Calculations with PBEsol, performed in VASP, are used to determine the pressure at which MnAlFe2 (Heusler) attains a lattice parameter a of 3.896 Å, within 0.003 Å. The admissible settings for a run are limited to 0, 3, 6 and 12 GPa.

At 0 GPa, the first run yields 3.959 Å. At this stage the result was too high. It is known that pressure usually shortens the lattice parameters. Accordingly, the search moved to 6 GPa, where the calculated value was 3.927 Å. The straight line through the two most recent points crosses the target at about 11.8 GPa. A run at 12 GPa, the nearest available setting, gives 3.898 Å. As this is within the tolerance of the target value, no further runs were made. The search required three runs.